The aim is to find the pressure giving CaC2 (I4/mmm) a volume per atom of 15.6 Å³, accurate to 0.2 Å³. Each run is an r2SCAN calculation in VASP. Only the settings 0, 5, 10, 15 and 20 GPa are available for runs.

The search begins with a run at 0 GPa, giving 16.0 Å³.

The current value is too high. It is known that pressure lowers the volume per atom, so 5 GPa is the sensible next step. The run at 5 GPa gives 14.9 Å³.

None of the available settings is within the tolerance. The target, 15.6 Å³, falls between the results for 0 GPa and 5 GPa, and these two are neighbours. Of the two, 0 GPa is closer, with 16.0 Å³. Drawing a straight line between the two results gives about 1.8 GPa for the target.